Calculations with PET-OMAD-S in UPET were used to establish the share of As replaced by P at which YAs (rock salt) attained an entropy at 298 K of 32.7 J/(K·mol of atoms), with a tolerance of 0.3 J/(K·mol of atoms). The grid of settings comprised 0, 25, 50, 75 and 100 % only.

The search began at 50 %, where the value was 31.4 J/(K·mol of atoms). Since the value was below the target and one run gave no indication of direction, a second calculation was performed at 0 %, yielding 34.1 J/(K·mol of atoms). From the last two points, a linear estimate put the target at roughly 26 %. The closest setting, 25 %, was used next and gave 32.9 J/(K·mol of atoms). With this result inside the tolerance, the search ended.